**Band gap of ZnO (wurtzite) as a function of pressure**

The aim is to establish the pressure for which the band gap of ZnO (wurtzite) lies within 0.010 eV of 2.315 eV. To this end, runs at several settings were made with GLLB-SC in GPAW. These calculations start from structures that had been relaxed with PBE. Calculations can be performed only at the following settings: 0, 5, 10 and 20 GPa.

The first run, at 0 GPa, gives 2.242 eV. The next run uses 10 GPa and gives 2.359 eV. It was chosen because the first run, at a setting at one end of the range, had given a value that was too low, which left only settings on one side. A linear estimate from the last two results places the target near 6.2 GPa. The run is therefore made at 5 GPa, the closest setting available, and yields 2.309 eV. The deviation from the target is within the tolerance, and the search ends here.